The aim is to find, among 10 crystals that contain aluminium, a crystal whose effective electron mass is 0.503 mₑ to within 0.020 mₑ. Candidates were calculated one after another using r2SCAN in VASP.

Values of the minimum direct gap from earlier calculations are available for all candidates and are shown in the table.

| candidate | structure | minimum direct gap (eV) |
|---|---|---|
| Al5In3As8 | P3m1 | 1.1 |
| InAlN2 | P-6m2 | 1.8 |
| YAlGa2N4 | R3m | 1.8 |
| YAl2CNO | R-3m | 1.4 |
| Sc2Al2InN5 | Immm | 2.0 |
| Zn4AlInO7 | P6_3/mmc | 1.8 |
| LaScAl2O6 | Imm2 | 4.2 |
| AlAuSeS | Cc | 2.3 |
| AlGaCu2O4 | C2/m | 1.9 |
| Al2GaInSb2P2 | Cm | 0.3 |

The selection is guided by earlier results for crystals that contain aluminium: in these, a larger minimum direct gap mostly goes with a larger effective electron mass.

Starting with Zn4AlInO7, the result is 0.263 mₑ.

As the result falls short of the target, the search moves to a larger minimum direct gap. The next candidate, AlAuSeS (2.3 eV), yields 0.466 mₑ.

To raise the result, a candidate with a larger minimum direct gap is needed. LaScAl2O6, at 4.2 eV, gives 1.632 mₑ.

The search ends here without a match. Going by the results so far and the rule that guided the search, the wanted crystal should have a minimum direct gap between 2.3 eV and 4.2 eV, but none of the untried candidates falls in that range. The closest result was that of AlAuSeS, at 0.466 mₑ.